Screening crystals of space group Pmm2 for a target minimum direct gap

Goal: find one of 9 crystals of space group Pmm2 with a minimum direct gap of 0.573 eV, within 0.100 eV. Candidates are calculated one by one with PBEsol in VASP 6.6.1. For each candidate, the mean nearest-neighbour distance is known from earlier calculations. The table shows these values.

| candidate | mean nearest-neighbour distance (Å) |
|---|---|
| Al8As7P | 2.437 |
| SrCaZr2O6 | 2.125 |
| AlGa3Sb4 | 2.649 |
| Cs2TaNbO6 | 2.107 |
| Ba2LaNbO6 | 2.128 |
| Al3InP4 | 2.385 |
| KLiTa2O6 | 2.028 |
| NaLaZr2O6 | 2.127 |
| RbYSO | 2.432 |

For crystals of space group Pmm2, earlier results link the two properties. Those with a larger mean nearest-neighbour distance mostly have a smaller minimum direct gap. The next candidate is chosen on this basis.

First candidate: SrCaZr2O6. Result: 3.623 eV.

Too high. We pick a candidate with a larger mean nearest-neighbour distance, Al8As7P (2.437 Å). The result is 1.309 eV.

This is too high. So a crystal with a larger mean nearest-neighbour distance is next: AlGa3Sb4, with 2.649 Å. It gives 0.293 eV.

After three runs, the search stopped without a hit. The expected range for the mean nearest-neighbour distance is 2.437 Å to 2.649 Å. This follows from the results and the rule used to pick candidates. No untried candidate is inside this range. The best result was 0.293 eV, for AlGa3Sb4.